### Finding a crystal with a given longitudinal speed of sound among crystals of space group Pmm2 that contain sulfur

This section identifies which of 12 crystals of space group Pmm2 that contain sulfur has a longitudinal speed of sound of 2.988 km/s, within 0.070 km/s. We calculated candidates one by one with PET-OMat-S in UPET. The table below lists the mean nearest-neighbour distance of each candidate from earlier calculations.

```
candidate     mean nearest-neighbour distance (Å)
Mg2Zn2Te3S                                  2.572
MgCdSeS                                     2.537
Cd2Hg2Te2SeS                                2.704
CdHgSeS                                     2.616
Mg2Hg2Te3S                                  2.679
MnPdS2                                      2.329
Cd4TeS3                                     2.612
NiPdS2                                      2.232
LiScTeS                                     2.516
Mg2Cd2Te3S                                  2.674
Hg4SeS3                                     2.612
CaCdSeS                                     2.660
```

For crystals of space group Pmm2 that contain sulfur, earlier results show that the longitudinal speed of sound is mostly lower where the mean nearest-neighbour distance is larger. The search made use of this.

We began with MgCdSeS, which gives 4.270 km/s. The result exceeds the target. Cd2Hg2Te2SeS, with its larger mean nearest-neighbour distance of 2.704 Å, gives 2.998 km/s. This crystal meets the target of 2.988 km/s, and the search ends.